Crystals of space group Cm that contain sulfur screened for a target band gap

There are 9 crystals of space group Cm that contain sulfur to choose from. The aim is a band gap of 1.264 eV, within 0.080 eV. Candidates are calculated one after the other with TPSS in VASP. The crystal structures had been relaxed beforehand with r2SCAN. Below, the candidates appear with their known mean atomic mass.

| candidate | mean atomic mass (u) |
|---|---|
| MgCd2HgS4 | 72.2 |
| HfCu2HgSeS3 | 85.2 |
| Na3Y3Se5S | 63.6 |
| Cu2HgPbSeS3 | 88.8 |
| NaYSeS | 55.7 |
| MgZnCd2S4 | 55.3 |
| Hf2Sn2S5O3 | 66.9 |
| TiSn3TeSe3S4 | 74.7 |
| TiSn3Te3SeS4 | 82.8 |

For crystals of space group Cm that contain sulfur, earlier results indicate that the mean atomic mass and the band gap tend to move in opposite directions. This informs which candidate to try. The first candidate is Cu2HgPbSeS3. Its band gap comes out as 0.000 eV. The result lies below the target. We therefore turn to a crystal with a lower mean atomic mass: MgCd2HgS4, at 72.2 u. Its value is 1.288 eV. With this result the target is met. The search ends here.